**Worked example: the pressure at which CdSn3O4 (Pmm2) reaches a given lattice parameter c**

Worked exercise: using PBE+D3(BJ) in VASP 6.6.1, determine the pressure for which the lattice parameter c of CdSn3O4 (Pmm2) equals 4.45 Å to within 0.01 Å. It should be borne in mind that the computations are limited to 0, 1.5, 3, 4.5 and 6 GPa.

We begin at 1.5 GPa and obtain 4.52 Å. Our value is too high at this stage. Since pressure usually shortens the lattice parameters, the next setting to try is 3 GPa, and it gives 4.44 Å. This is within the tolerance, so the search stops here.